**Setting the mean nearest-neighbour distance of TiBr2F2 (Cmmm) through the biaxial strain in the (010) plane**

Take TiBr2F2 (Cmmm). We change its biaxial strain in the (010) plane until the mean nearest-neighbour distance is 2.1440 Å, within 0.0010 Å. The calculations are optB88-vdW, done in SIESTA 5.4.2. There are runs at -0.8, 0, +0.8 and +1.6 %. Those are the only settings we can use.

First try: 0 %. That gives 2.1357 Å.

The value came out too low. What we know is that stretching a crystal usually moves its atoms apart. So +0.8 % is the sensible next step. It gives 2.1440 Å. This is close enough to 2.1440 Å. We are done, after two runs.